### ZrWMo2N4 (P2/m): the volume per atom as a function of the strain along [010] under uniaxial stress

For ZrWMo2N4 (P2/m), the volume per atom is to be brought to 10.716 Å³, within 0.010 Å³, by varying the strain along [010] under uniaxial stress. Calculations with PET-MAD-S 1.6 in UPET supply the values. Only the settings -1.5, 0, +1.5 and +3 % can be computed.

A first calculation at 0 % yields 10.575 Å³. It is established that stretching a crystal usually gives it more volume. With the value so far too low, the search continues at +1.5 %. The result is 10.645 Å³. A linear estimate from the last two results puts the target near +3.0 %. The closest setting available, +3 %, gives 10.716 Å³. The search ends here, after three runs. The result is within the tolerance.

For reference, the runs are tabulated below in the sequence in which they were carried out.

```
strain (%)  volume per atom (Å³)
0                         10.575
1.5                       10.645
3                         10.716
```